The question was which of 12 crystals of space group Pm would reach a minimum direct gap of 1.9 eV, to within 0.1 eV. To answer it, the minimum direct gap was calculated for one candidate after another with LDA, using VASP. The table below lists the formation energy of each candidate, taken from earlier calculations.

| candidate | formation energy (eV/atom) |
|---|---|
| Ge3Sn3N8 | −0.09 |
| CaCdSn2O4 | −1.84 |
| Si5PbN8 | −0.95 |
| Si5SnN8 | −1.13 |
| In4Se3S | −0.50 |
| Al7GaAs8 | −0.45 |
| Si5GeN8 | −1.28 |
| Hf3GeSn4N8 | −0.81 |
| HfSi2N4 | −1.42 |
| Zn3BeCd4Te8 | −0.34 |
| Zn5CdHg2S8 | −0.68 |
| Hf2SiN4 | −1.52 |

Earlier results for crystals of space group Pm showed that those with a higher formation energy mostly had a smaller minimum direct gap, and this was used to guide the choice of candidates. The first calculation was for In4Se3S, and the result was 0.3 eV. To bring the value up, a candidate with a lower formation energy was needed. The choice was Si5GeN8, at −1.28 eV/atom, and its result was 4.2 eV. A straight line through the last two results put the target at a formation energy of about −0.82 eV/atom. Of the remaining candidates, Hf3GeSn4N8 came closest, with −0.81 eV/atom, and it gave 1.6 eV. A linear estimate based on the last two results gave a formation energy of about −0.86 eV/atom. The closest remaining candidate, Si5PbN8 at −0.95 eV/atom, gave 1.7 eV. A linear estimate from the last two results placed the target at a formation energy of about −1.23 eV/atom. The nearest candidate left was Si5SnN8 (−1.13 eV/atom), which gave 3.1 eV. The search was stopped because no untried candidate had a formation energy between −1.13 eV/atom and −0.95 eV/atom, which was the range where the results and the search rule placed the wanted crystal. The nearest value found was 1.7 eV, for Si5PbN8.